The question in this section is which of 10 films with (100) faces has an ionisation energy of 7.37 eV, to within 0.10 eV. The ionisation energy was calculated one candidate at a time with PBEsol in GPAW.

The table below lists the band gap of each candidate, taken from earlier calculations.

| candidate | crystal structure | film | band gap (eV) |
|---|---|---|---|
| SrBrF(100) | P4/nmm | 8.3 Å | 4.37 |
| AlIn4As3P2(100) | C2 | 18.7 Å | 0.91 |
| In2O3(100) | Pbcn | 12.0 Å | 0.98 |
| HfSiO4(100) | P-42_1m | 6.7 Å | 3.46 |
| Cd2SiSnP4(100) | I-4 | 11.5 Å | 0.87 |
| CsHF2(100) | I4/mcm | 12.2 Å | 6.40 |
| RbGeCl3(100) | P2_1/m | 10.9 Å | 3.70 |
| Al5AsP4(100) | I-4 | 13.1 Å | 0.36 |
| AlGa2As2P(100) | I-4m2 | 4.0 Å | 1.72 |
| Zn3TeSeS(100) | Imm2 | 6.1 Å | 1.47 |

Previous results indicate that, for films with (100) faces, those with a larger band gap tend to have a higher ionisation energy as well. I used this to select the candidates.

1. I began with AlIn4As3P2(100), which gives 4.45 eV.
2. Since the result is too low, I moved to SrBrF(100), whose band gap is larger at 4.37 eV, and this gives 6.00 eV.
3. The value is below the target, so the next candidate has a larger band gap. This is CsHF2(100) (6.40 eV), which gives 7.55 eV.

The search therefore ended without a match. On the basis of the results so far and the rule guiding the search, the crystal being sought should have a band gap between 4.37 eV and 6.40 eV, yet none of the untried candidates falls within that range. The closest result was that of CsHF2(100), at 7.55 eV.